Target: a lattice parameter a of 3.838 Å for Ta2O5 (Cmmm), within 0.003 Å. Setting: share of Ta replaced by Bi. Method: r2SCAN in the unnamed plane-wave code. For this, the options are 0, 8.33, 12.5 and 25 %, with nothing outside that list.

The first run, at 12.5 %, gives 3.863 Å.
The value is too high so far. One run is not enough to tell which direction helps, so we try 0 % next, which gives 3.838 Å.
This is close enough to 3.838 Å, and the search ends.